Adjusting pressure to reach a target density in CaClF (P4/nmm)

For CaClF (P4/nmm), we look for the pressure that gives a density of 3.300 g/cm³ within 0.020 g/cm³. The density is calculated with PET-OMat-S+D3(BJ), using UPET 0.3.1. For this question, the set of allowed settings is fixed: 0, 2.5, 5 and 10 GPa.

Starting at 0 GPa, the calculation gives 3.078 g/cm³. The next run uses 5 GPa and gives 3.301 g/cm³. This choice follows from two facts: the value so far is too low, and pressure raises the density. This result is within the tolerance, and the search ends after two runs. An interpolation between the runs places exactly 3.300 g/cm³ at about 4.98 GPa.